You wanted to know at which pressure Nb2AlC (P6_3/mmc) has a lattice parameter c of 13.6919 Å, to within 0.0100 Å. I ran r2SCAN in the unnamed plane-wave code at several settings to find out. Keep in mind that the calculations can only be done at 0, 3, 6 and 12 GPa.

I started at 6 GPa, which gave 13.8124 Å. With the current value too high, and given that pressure usually shortens the lattice parameters, the sensible next step was 12 GPa. It produced 13.6912 Å. Since that falls inside the tolerance, no further runs were needed. In total it took two runs. Exactly 13.6919 Å should lie at about 11.97 GPa, interpolating between the runs.